The search looks among 11 crystals that contain titanium for one with a density of states near the Fermi level of 0.34 states/eV per atom ± 0.03 states/eV per atom. Candidates are calculated one by one with PBE in Quantum ESPRESSO. The geometries come from a prior relaxation with PBEsol.

The mean atomic mass of each candidate is already known and listed below.

| candidate | structure | mean atomic mass (u) |
|---|---|---|
| Zr2HfTi2N5 | R-3m | 52.67 |
| TiPt4Mo | F-43m | 154.02 |
| Ti2Se2O | P-6m2 | 53.94 |
| ZrTiN | Pmn2_1 | 51.03 |
| Ti2Ru2CN | I-4m2 | 53.98 |
| TiTaCo6 | P-6m2 | 72.80 |
| TiBiO3 | R3m | 60.97 |
| Ti2CoCu | Pm | 54.55 |
| LuTiN2 | P4/mmm | 62.71 |
| TiNbMo2 | Heusler | 83.17 |
| TiAl6W | P4/mmm | 49.20 |

Within crystals that contain titanium, earlier results link a higher mean atomic mass to a higher density of states near the Fermi level in most cases. Candidates are chosen with this in mind. First, Ti2Ru2CN is calculated. Its density of states near the Fermi level is 0.71 states/eV per atom. To bring the value down, ZrTiN is chosen for its lower mean atomic mass of 51.03 u. It yields 0.51 states/eV per atom. Above target, so the search moves to TiAl6W, with a lower mean atomic mass (49.20 u), and obtains 0.33 states/eV per atom. This crystal fits the requirement within the tolerance, which completes the search after three runs.